Crystals that contain aluminium: looking for a chosen minimum direct gap

Here the task is to find, among 10 crystals that contain aluminium, a crystal whose minimum direct gap is 3.92 eV, with a tolerance of 0.20 eV. Each candidate is calculated separately with LAK, running VASP. The crystal structures had been relaxed beforehand with a different method, PBE. I already know the mean atomic mass of all candidates. Here it is:

```
candidate    structure  mean atomic mass (u)
AlIn2N3         P6_3mc                  49.8
La2ScAlO6       P4/mmm                  44.6
ScAlO3             R32                  24.0
TaAlO4            C2/m                  45.3
InAlSb2            R3m                  96.3
LaLu2AlO6         P3m1                  61.2
Al2InN3         I4/mmm                  35.1
Al3GaO6             R3                  24.7
Al5Ga2As5P2        R3m                  50.8
AlGa2Sb3        P6_3mc                  88.6
```

Earlier results for crystals that contain aluminium show that those with a higher mean atomic mass mostly have a smaller minimum direct gap. I use this to guide my choice.

The first candidate is Al3GaO6. It gives 5.73 eV.

That is too high, so I turn to a crystal with a higher mean atomic mass: TaAlO4, at 45.3 u. It gives 5.06 eV.

A straight line through the last two results puts the target at a mean atomic mass of about 80.4 u. Of the crystals left, AlGa2Sb3 comes nearest, at 88.6 u, and it gives 0.59 eV.

A linear estimate from the last two runs gives a mean atomic mass of about 56.3 u. The closest candidate still available is LaLu2AlO6, at 61.2 u, and it comes out at 3.80 eV.

That meets the target 3.92 eV within the tolerance, so the search ends with this crystal.